Target: a minimum optical phonon frequency of 77.37 cm⁻¹ ± 2.00 cm⁻¹, among 13 crystals of space group Amm2 that contain nickel. Each minimum optical phonon frequency is calculated individually with MACE-MPA-0 in MACE. The mean atomic mass is available for each candidate beforehand:

| candidate | mean atomic mass (u) |
|---|---|
| Ni2AuSn | 108.3 |
| Ti3Al2Ni2Cu3 | 50.6 |
| LuYInNi2 | 99.2 |
| Ta2Co11NiMo2 | 78.8 |
| Fe3Ni2Re3 | 105.4 |
| Ni3Cu3Sn2 | 75.5 |
| CoNi2Pd3 | 82.6 |
| Ni3Ag3Sn2 | 92.1 |
| Co5NiSi3 | 48.6 |
| Mn2Fe3Ni3Pt4 | 102.8 |
| Ni3Au3Sn2 | 125.6 |
| NiPt2Ge2 | 118.8 |
| Ni2Pd3PtSi3 | 79.6 |

For crystals of space group Amm2 that contain nickel, earlier results link a higher mean atomic mass to a lower minimum optical phonon frequency in most cases. This trend guides which candidate is tried next.

First, Ni2AuSn is calculated, giving a minimum optical phonon frequency of 39.34 cm⁻¹. Too low. The next candidate, Ta2Co11NiMo2, has a lower mean atomic mass of 78.8 u and gives 86.62 cm⁻¹. A linear estimate from the last two results points to a mean atomic mass near 84.6 u. The closest remaining candidate is CoNi2Pd3, at 82.6 u, with a result of 68.05 cm⁻¹. That is too low, so a crystal with a lower mean atomic mass comes next: Ni2Pd3PtSi3, with a mean atomic mass of 79.6 u. It gives 76.11 cm⁻¹. With this result, the sought crystal is found and the search is complete.